# The uniaxial stress of Nb2WCN2 (P3m1) versus the strain along [0001] under uniaxial stress, and where it meets the target

Here the goal is a uniaxial stress of 4.058 GPa for Nb2WCN2 (P3m1), within 0.700 GPa, and the setting to vary is strain along [0001] under uniaxial stress. All runs use SevenNet-0 in SevenNet 0.13.0. Settings other than -1.6, -0.8, +0.8 and +1.6 % could not be run, so only those values are covered.

I began at −1.6 % and got −7.171 GPa. The value so far is too low. Since more stretching needs more tensile stress, the next setting to try is −0.8 %, which gave −3.557 GPa. A straight line through the last two runs reaches the target at about +0.89 %. The nearest available setting is +0.8 %, which gives 3.583 GPa. That is within tolerance of the target, so the search stops here.